The question here is which strain along [11-20] under uniaxial stress gives LaCrGe3 (P6_3/mmc) a transverse strain of 0.8 %, within 0.1 %. I calculated it with PET-OMat-S in UPET 0.3.1. The only settings available for runs are -3, -1.5, +1.5 and +3 %.

The first run, at +3 %, gives -0.8 %. The result so far is too low. Since a crystal that is stretched in one direction usually shrinks across it, I moved to -1.5 %, which gives 0.4 %.

From a linear estimate over the last two runs, the target should be near -3.0 %. The nearest setting I can use is -3 %: 0.8 %. This meets the target of 0.8 % within the tolerance, and I stopped after three runs.

For reference, I have collected all of these runs below in the order I ran them.

```
strain (%)  transverse strain (%)
3                            -0.8
-1.5                          0.4
-3                            0.8
```